# Finding among crystals of space group C2/m a crystal with a target density of states near the Fermi level

Out of 13 crystals of space group C2/m, the aim was to find one with a density of states near the Fermi level of 0.25 states/eV per atom, allowing 0.04 states/eV per atom. Candidates were calculated one after another with LDA in Quantum ESPRESSO. We took the crystal structures as previously relaxed with PBE.

The known mean atomic mass of each candidate is given below.

| candidate | mean atomic mass (u) |
|---|---|
| ZrHf2MoC4 | 74 |
| Ni3Ru4 | 83 |
| Ta2NbSi6 | 69 |
| NbW2Si6 | 70 |
| CoRu | 80 |
| ZrHf2WC4 | 85 |
| HfTi2 | 91 |
| NbV2Si6 | 40 |
| Al4Ni3 | 41 |
| Co2NiPdPt2 | 112 |
| CoPt | 127 |
| NbMo2Si6 | 50 |
| Si2C | 23 |

The choice was guided by earlier results for crystals of space group C2/m: among them, a higher mean atomic mass mostly came with a higher density of states near the Fermi level.

The search started with Ta2NbSi6. Its density of states near the Fermi level was 0.30 states/eV per atom. Being too high, the result led to the choice of NbMo2Si6, a crystal with a lower mean atomic mass of 50 u, which yielded 0.27 states/eV per atom. The result was within the tolerance of the target, which identified this crystal as the one sought.